The pressure at which Al2GaInO6 (R3) reaches a chosen minimum direct gap

The question was at which pressure the minimum direct gap of Al2GaInO6 (R3) comes to 3.421 eV, within 0.010 eV. I answered it by calculations with PBE in Quantum ESPRESSO 7.5. The calculations can only be carried out at 0, 2, 4 and 6 GPa, so the answer is limited to these settings.

The starting point was 4 GPa, where the result was 3.345 eV. This value is too low. As one run does not show which way to go, I tried 2 GPa next, which gave 3.259 eV.

On a straight line through the two latest runs, the target falls at about 5.8 GPa. The run at 6 GPa, the closest available, gave 3.426 eV. With this result the target is met within the tolerance, after three runs.